This search looks for the biaxial strain in the (0001) plane that gives YOF (R-3m) a volume per atom of 12.62 Å³, to within 0.03 Å³. Each run is a PBEsol calculation in GPAW 26.7.0. Calculations are available only at -2.4, -1.2, 0, +1.2 and +2.4 %.

The first run is made at 0 %. The result is 12.75 Å³.
So far the value was too high. The search moved to -2.4 % because stretching a crystal usually gives it more volume. This run gave 12.45 Å³.
A straight line through the last two runs reaches the target at about -1.0 %. The nearest available setting is -1.2 %. It gives 12.60 Å³.
The value is within the tolerance of the target, so the search stopped.